Which share of O replaced by Se gives CaGe2O5 (P-1) the wanted gap between filled and empty levels

AM05 calculations in Quantum ESPRESSO 7.5 are used to find the share of O replaced by Se that gives CaGe2O5 (P-1) a gap between filled and empty levels of 2.766 eV. A result within 0.050 eV counts as a match. Structures were relaxed beforehand with HSE06. Runs are available only at 0, 3.33, 5 and 10 %.

At 10 %, the first result is 1.824 eV. The search began at the end of the range. That first value was too low. So the remaining settings all lie on one side. Next comes 5 %, which gives 2.217 eV. Not far enough yet. The next setting is 3.33 %, further in the same direction. It gives 2.232 eV. Still short of the target, though the last step helped. The search goes on to 0 %. There the value is 2.753 eV. This is within the tolerance of the target. The search ends.